This entry records a search among 11 films with (11-20) faces for an ionisation energy of 6.02 eV, within 0.08 eV. I run HSE06 in VASP 6.6.1 for one candidate at a time. I used structures relaxed with r2SCAN as input for these calculations. From earlier calculations I already have the band gap for every candidate, listed below.

```
candidate          crystal structure    film  band gap (eV)
In3P2N(11-20)                   P3m1   3.9 Å            2.5
ZnSiO3(11-20)                    R3m   6.3 Å            4.6
B5SbAs4(11-20)                   R3m   3.4 Å            1.9
ScInO3(11-20)                    R3m   3.4 Å            3.6
GaAlAs2(11-20)                   R3m  10.0 Å            1.4
AlTlAsP(11-20)                  P3m1  12.3 Å            1.1
CdHg2Te2Se(11-20)               P3m1   9.2 Å            1.5
ZnIn4P4S(11-20)                  R3m   8.2 Å            2.0
NaSbO3(11-20)                    R-3   8.0 Å            3.6
CdS(11-20)                  wurtzite  10.3 Å            2.8
MgHg2Te2S(11-20)                P3m1   8.9 Å            1.8
```

Earlier results for films with (11-20) faces show that those with a larger band gap mostly have a higher ionisation energy. I use this to guide the choice.

My first calculation is for ZnSiO3(11-20). The result is 7.44 eV. Too high, so I move to a smaller band gap and pick CdS(11-20) (2.8 eV). The result is 6.69 eV. Going by a straight line through the last two results, the target lies near a band gap of 1.2 eV. The closest remaining candidate is AlTlAsP(11-20), at 1.1 eV, which gives 5.12 eV. Drawing a straight line through the two most recent results, the target corresponds to a band gap of roughly 2.1 eV. Of the candidates left, ZnIn4P4S(11-20) (2.0 eV) is nearest, and its result is 5.71 eV. The last two results define a straight line that reaches the target at a band gap of about 2.5 eV. Of the candidates not yet calculated, In3P2N(11-20) (2.5 eV) is closest, and its result is 6.01 eV. That matches the target of 6.02 eV, so the search ends here after five runs.